It was to be found which of 9 crystals that contain aluminium reaches a formation energy of -2.5830 eV/atom, within 0.1000 eV/atom. For this, the candidates were calculated one at a time with PBE, using CP2K. The mean nearest-neighbour distance of each candidate is known from earlier calculations and is listed below.

| candidate | mean nearest-neighbour distance (Å) |
|---|---|
| AlIn3Sb4 (P-43m) | 2.786 |
| AlIn4Sb2As3 (Cm) | 2.655 |
| Al2CuRh (Heusler) | 2.604 |
| BaNb2Al2Pb3O12 (I4mm) | 2.124 |
| ZrAl2PbO6 (Imm2) | 1.990 |
| YScAl2O6 (P-3m1) | 1.935 |
| Al2Ga4As3P3 (P1) | 2.415 |
| AlGaIn4Sb6 (Pm) | 2.778 |
| Al4CuIr (Cmmm) | 2.546 |

In the search, use was made of earlier results for crystals that contain aluminium, which show that a higher formation energy is mostly found together with a larger mean nearest-neighbour distance.

For Al2Ga4As3P3, the first candidate, the formation energy came out as -0.4532 eV/atom. The result exceeded the target, and YScAl2O6, whose mean nearest-neighbour distance was 1.935 Å, was chosen for its smaller mean nearest-neighbour distance. It gave -3.2168 eV/atom. From a straight line through the last two results, a mean nearest-neighbour distance of about 2.045 Å would be needed. ZrAl2PbO6, with 1.990 Å, is the closest of those left and gave -2.5698 eV/atom. This lies within the tolerance, and the search was stopped after three runs, with this crystal as the result.